Which of 10 crystals of space group P3m1 has a density of states near the Fermi level of 0.29 states/eV per atom, within 0.02 states/eV per atom? The density of states near the Fermi level is calculated for one candidate at a time with PBE+D3(BJ) in Quantum ESPRESSO 7.5.

From earlier calculations, the volume per atom of every candidate is already known:

```
candidate   volume per atom (Å³)
GaB3P2N2                  11.312
InAuAsI                   29.278
Al2B2SbN3                 11.048
InAuAsBr                  30.179
GaCuSb2Se5                22.314
BiPTe                     26.895
InAuAsCl                  29.118
InPN2                     13.921
AlB3AsN3                   8.722
GaCuSb2Te5                26.801
```

Among crystals of space group P3m1, a larger volume per atom mostly goes with a higher density of states near the Fermi level, as earlier results show. We use this to choose among the candidates.

1. Starting with GaB3P2N2, we obtain 0.18 states/eV per atom.
2. The value is short of the target, so a crystal with a larger volume per atom comes next. For InPN2, with 13.921 Å³, the result is 0.22 states/eV per atom.
3. The result is below the target. The next choice is a crystal with a larger volume per atom: GaCuSb2Te5, at 26.801 Å³. It gives 0.29 states/eV per atom.

This crystal meets the target of 0.29 states/eV per atom within the tolerance. The search ends here, after three runs.